We searched 11 crystals that contain germanium for a volume per atom of 12.2 Å³ within 0.5 Å³, calculating one candidate at a time with r2SCAN in VASP 6.6.1.

Known values of the mean atomic mass for the candidates:

| candidate | mean atomic mass (u) |
|---|---|
| Li2GePbS4 (P-42_1m) | 53 |
| Si5Ge2C3 (P3m1) | 32 |
| Ni2Pd2Si3Ge (Pm) | 61 |
| GeSiC2 (C2/m) | 31 |
| HfGe3O8 (P2/m) | 44 |
| Ge4SnTe2S3 (I4mm) | 76 |
| ZnInGe (half-Heusler) | 84 |
| Ge2N2O (Cmc2_1) | 38 |
| NbSi3Ge2C2 (Amm2) | 43 |
| Si4GeSn (Cm) | 51 |
| Y2GeO4 (I4/mmm) | 45 |

The choice is guided by earlier results for crystals that contain germanium: where the mean atomic mass is higher, the volume per atom is mostly larger.

1. First up is ZnInGe: 22.4 Å³.
2. Since the value is too high, we pick Si4GeSn with its lower mean atomic mass (51 u) and obtain 24.5 Å³.
3. With Si4GeSn, the value went the wrong way, which shows that the mean atomic mass is not the only factor. We go on. Since the value is too high, we pick GeSiC2 with its lower mean atomic mass (31 u) and obtain 12.0 Å³.

The target, 12.2 Å³, is met within tolerance, so the search ends with this crystal after three runs.